To find which of 14 crystals that contain carbon reaches a density of states near the Fermi level of 0.305 states/eV per atom to within 0.010 states/eV per atom, candidates were calculated in turn using r2SCAN as implemented in GPAW. Values of the volume per atom from earlier calculations are available for all candidates and are given in the table.

| candidate | structure | volume per atom (Å³) |
|---|---|---|
| GePb4C3 | P-4m2 | 21.64 |
| TaNbVC3 | P3m1 | 10.48 |
| Ta2VC3 | I4/mmm | 10.56 |
| NbMo3C2N2 | Pm | 10.43 |
| ZrVCN | R3m | 10.66 |
| TiTa3C4 | Cmmm | 10.90 |
| Ta2MoC3 | P-3m1 | 10.87 |
| YMg2SbC | P4/mmm | 19.57 |
| ZrTa3C4 | Pmmm | 11.53 |
| ZrRu3C | Pm-3m | 13.52 |
| Si7C | Amm2 | 17.51 |
| Lu3InC | Pm-3m | 21.48 |
| Ta3VC4 | Pmmm | 10.68 |
| HfNbWC3 | P3m1 | 11.29 |

Earlier results for crystals that contain carbon show that those with a larger volume per atom mostly have a lower density of states near the Fermi level, and this trend guided the choice. The search begins with Ta2MoC3, which gives 0.408 states/eV per atom. The value being too high, the search turns to ZrRu3C, which has a larger volume per atom (13.52 Å³). Its calculated value is 0.288 states/eV per atom. The value being too low, the search turns to ZrTa3C4, which has a smaller volume per atom (11.53 Å³). Its calculated value is 0.306 states/eV per atom. This crystal is therefore the one that was sought, and the search ended there.